The task is to find the strain along [100] under uniaxial stress at which RuSn2 (I4/mcm) has a mean nearest-neighbour distance of 2.814 Å, within 0.001 Å, using PBEsol calculations in CP2K. Runs are possible at -2.4, -1.6, -0.8 and 0 %, and at no other settings.

At 0 %, the starting point, the result is 2.823 Å.

The result so far is too high, and physics points the way: stretching a crystal usually moves its atoms apart. Moving accordingly to -0.8 % gives 2.814 Å.

That meets the target within the tolerance, so no further runs are needed.